**Selecting among crystals of two elements by elastic constant C33**

Which of 9 crystals of two elements has an elastic constant C33 of 245.9 GPa, within 9.0 GPa? We answer this by calculating the elastic constant C33 of one candidate after another with SevenNet-0 in SevenNet.

Earlier calculations give the volume per atom for every candidate, as listed in the following table.

| candidate | volume per atom (Å³) |
|---|---|
| Ni5Cu3 (R-3m) | 11.055 |
| Bi2O3 (P-3m1) | 15.687 |
| CuMo3 (R-3m) | 14.950 |
| Cu5Pt3 (P-6m2) | 14.171 |
| In6Ni (P4/mmm) | 24.121 |
| Ni3Ir (R-3m) | 12.118 |
| Si7Ge (P-4m2) | 20.763 |
| TiPd (P4/mmm) | 15.767 |
| Co3Pd (P-6m2) | 12.318 |

For crystals of two elements, earlier results indicate that the elastic constant C33 is mostly lower where the volume per atom is larger. This trend guides the search.

For Ni3Ir, the first candidate, the elastic constant C33 comes out as 432.6 GPa. Since the result exceeds the target, the next candidate has a larger volume per atom. This is TiPd (15.767 Å³), which gives 245.1 GPa. The search is thus complete after two runs, with this crystal as the result.